**Worked example: choosing from crystals of space group R3m by elastic constant C11**

The task is to find, among 12 crystals of space group R3m, a crystal whose elastic constant C11 is 77.8 GPa within 4.0 GPa. Each candidate is calculated in turn with PET-OMAD-S, using UPET 0.3.1. We begin with the mean nearest-neighbour distance of each candidate, known from previous calculations and set out below.

<table>
<tr><th>candidate</th><th>mean nearest-neighbour distance (Å)</th></tr>
<tr><td>AgSbTeSe</td><td>2.851</td></tr>
<tr><td>Na4HgRh2Si</td><td>2.652</td></tr>
<tr><td>GaAl3As4</td><td>2.456</td></tr>
<tr><td>HgSiSb2</td><td>2.630</td></tr>
<tr><td>Zn3Be2TeS4</td><td>2.254</td></tr>
<tr><td>InAlSb2</td><td>2.704</td></tr>
<tr><td>Al4TeSeC2</td><td>2.110</td></tr>
<tr><td>Ga2In3Sb4As</td><td>2.659</td></tr>
<tr><td>Al4InP5</td><td>2.380</td></tr>
<tr><td>Si6SnC</td><td>2.152</td></tr>
<tr><td>In3AgAu2</td><td>2.755</td></tr>
<tr><td>ZnSiSb2</td><td>2.576</td></tr>
</table>

For crystals of space group R3m, earlier results indicate that the elastic constant C11 is mostly lower where the mean nearest-neighbour distance is larger. We let this steer the search.

Starting with Zn3Be2TeS4, the calculation gives 125.3 GPa. Since the value is too high, we choose ZnSiSb2, with a larger mean nearest-neighbour distance of 2.576 Å, and obtain 81.7 GPa. This crystal is therefore the one we wanted, found after two runs.